### Searching crystals of space group C2 for a given band gap

This part of the data set asks which of 9 crystals of space group C2 has a band gap of 2.035 eV, within 0.100 eV. The band gap is calculated for one candidate at a time with r2SCAN in GPAW. Listed below is the mean nearest-neighbour distance for each candidate, known from calculations carried out earlier.

```
candidate     mean nearest-neighbour distance (Å)
LuYSi2O7                                     1.74
Li2Ga2TeSe3                                  2.48
TaVP2                                        2.43
Al3Mo3SiGe2                                  2.59
Si3Ge3N8                                     1.76
AlIn3As2P2                                   2.47
Zn4Hg2Te4SeS                                 2.56
Ta3Nb2VAs3P3                                 2.53
Pd5Pt3W4                                     2.72
```

Within crystals of space group C2, previous results show an opposite trend between the two properties: as the mean nearest-neighbour distance increases, the band gap mostly decreases. The next candidate is chosen with this in mind.

First, Li2Ga2TeSe3 is calculated. Its band gap is 2.500 eV.

The last result is too high, so a crystal with a larger mean nearest-neighbour distance is next: Al3Mo3SiGe2, whose mean nearest-neighbour distance is 2.59 Å. It gives 0.000 eV.

That is below the target. The next candidate therefore has a smaller mean nearest-neighbour distance: Ta3Nb2VAs3P3, at 2.53 Å, which gives 0.000 eV.

This search did not find a matching crystal in three runs. Its results, read together with the search rule, place the wanted mean nearest-neighbour distance between 2.48 Å and 2.53 Å. No untried candidate has a mean nearest-neighbour distance within those bounds. The closest value obtained was 2.500 eV, for Li2Ga2TeSe3.